### Which of the crystals that contain indium had the volume per atom we wanted

The search ran over 11 crystals that contain indium, looking for a volume per atom of 12.2 Å³ within 0.8 Å³. Candidates were calculated one after another with r2SCAN in the unnamed plane-wave code.

What we knew going in was the mean atomic mass of each candidate, shown below.

```
candidate,structure,mean atomic mass (u)
ScAlGaInO6,R3,35
Y2InN3,P4/mmm,56
In3As2P,P3m1,88
Zn2InN,R-3m,65
InN,zinc blende,64
Mg2InTl,F-43m,92
Sc3InN4,R-3m,38
AlInO3,P6_3/mmc,38
Cs2InCuO2,C2/m,79
In2Bi,P6/mmm,146
InBi,zinc blende,162
```

Earlier results for crystals that contain indium showed that those with a higher mean atomic mass mostly had a larger volume per atom. We used that to guide the choice.

We picked In3As2P to start with, and it came out at 27.6 Å³. To bring the value down, the next pick had a lower mean atomic mass. It was ScAlGaInO6, whose mean atomic mass was 35 u, and the result was 10.6 Å³. To bring the value up, the next pick had a higher mean atomic mass. It was Sc3InN4, whose mean atomic mass was 38 u, and the result was 11.7 Å³. So this was the crystal we had been looking for.